Using VASP 6.6.1 with PBEsol, runs for SrZrO3 (cubic perovskite) at different values of pressure are made until the mean nearest-neighbour distance comes within 0.001 Å of 2.232 Å. Only 0, 1.5, 3 and 6 GPa are available as settings for the runs.

First run at 0 GPa: 2.238 Å. Current result is too high, and pressure usually brings the atoms closer together. That points to 3 GPa, which comes out at 2.225 Å. Drawing a straight line through the two latest results puts the target at about 1.4 GPa, so 1.5 GPa is used as the nearest available setting. Result: 2.231 Å. This meets the tolerance. Search finished.